### Tuning the density of Mg3H4Se5 (P-3m1) through the pressure

To find the pressure at which Mg3H4Se5 (P-3m1) attains a density of 3.87 g/cm³, within 0.03 g/cm³, we performed a series of PBE+D3(BJ) calculations with VASP 6.6.1. Since runs are possible only at 0, 2, 4 and 6 GPa, the answer is restricted to these values.

We began at 6 GPa, where the calculation yields 4.19 g/cm³. It is known that pressure raises the density. As the current result was too high, this pointed to 2 GPa as the next setting, and the run there gave 3.86 g/cm³.

This result, 3.86 g/cm³ at 2 GPa, lies within the tolerance of the target, so the search ends after two runs. An interpolation between the calculated points places the exact value of 3.87 g/cm³ at approximately 2.12 GPa.